Target for this search: an electron affinity of 0.89 eV, within 0.10 eV, among 12 films with (001) faces. The candidates are calculated one by one with PBEsol in Quantum ESPRESSO. Earlier calculations provide the mean nearest-neighbour distance for every candidate, as given in the following table.

| candidate | crystal structure | film | mean nearest-neighbour distance (Å) |
|---|---|---|---|
| NbAlO4(001) | C2/m | 18.5 Å | 1.864 |
| Ba2ZrO4(001) | I4/mmm | 20.2 Å | 2.261 |
| Cs2Te(001) | Pnma | 5.7 Å | 3.596 |
| ZrO2(001) | I4_1/amd | 8.0 Å | 2.066 |
| PbF2(001) | P4_12_12 | 8.0 Å | 2.247 |
| Al2O3(001) | C2/m | 10.9 Å | 1.768 |
| NaF(001) | rock salt | 11.6 Å | 2.317 |
| Ba2PbO4(001) | I4/mmm | 19.9 Å | 2.289 |
| LaNbO4(001) | I4_1/a | 8.6 Å | 1.951 |
| TiGeO4(001) | I4_1/a | 5.1 Å | 1.814 |
| Sr2Ca3Cl10(001) | – | 10 Å, Sr at the surface | 2.712 |
| BaLa2HfO6(001) | P2_1/c | 17.4 Å | 2.183 |

Among films with (001) faces, a larger mean nearest-neighbour distance has in earlier results mostly gone with a smaller electron affinity, and the selection is made accordingly.

Starting with NaF(001), the result was 1.09 eV.

Too high. Following the rule of thumb, Sr2Ca3Cl10(001) was chosen next for its larger mean nearest-neighbour distance of 2.712 Å, and it gave 1.50 eV.

The rule of thumb did not hold for Sr2Ca3Cl10(001), whose result lies further from the target. The mean nearest-neighbour distance alone is not decisive, so the search proceeds. As the value is too high, the search moved to a larger mean nearest-neighbour distance, choosing Cs2Te(001) (3.596 Å). The calculation gave 0.92 eV.

This identifies the crystal in question, and no further candidates were examined.